## Search among films with (100) faces for a target electron affinity

The question was which of 11 films with (100) faces had an electron affinity of 0.756 eV, within 0.070 eV. It was answered by r2SCAN calculations in GPAW 26.7.0, one candidate after another. Relaxed structures were taken from prior PBE calculations. The band gap of each candidate was known from earlier calculations and is listed below.

```
candidate      crystal structure                    film  band gap (eV)
Al4GaP5(100)                 I-4                   8.7 Å          0.938
In3AsP2(100)               I-4m2                   8.5 Å          1.317
LiBeAs(100)                    –  9 Å, Li at the surface          1.433
Pb6SeS5(100)                C2/m                  12.8 Å          1.386
AlGa4P5(100)                 I-4                  17.4 Å          1.420
HfSiSe(100)               P4/nmm                   7.1 Å          0.290
BeO(100)                P4_2/mnm                  11.6 Å          6.493
Ga2BAs3(100)                Imm2                   7.6 Å          0.837
Si2GeC(100)               Pmn2_1                   8.6 Å          0.531
Al5As2P3(100)               Imm2                   4.0 Å          2.514
SiO2(100)                      –   8 Å, O at the surface          5.440
```

The choice of the next candidate was guided by earlier results for films with (100) faces: in these, a larger band gap was mostly found together with a smaller electron affinity.

The search began with Pb6SeS5(100), whose electron affinity came out as 3.311 eV. Being too high, this pointed to a crystal with a larger band gap. The choice was SiO2(100), with 5.440 eV, and it gave 3.656 eV. Contrary to the rule of thumb, SiO2(100) took the value further from the target. The band gap alone did not decide the outcome, and the search went on. Since the value was too high, BeO(100) was calculated next, as its band gap of 6.493 eV was larger. The result was 0.738 eV. With this, the crystal matching 0.756 eV had been found, after three runs.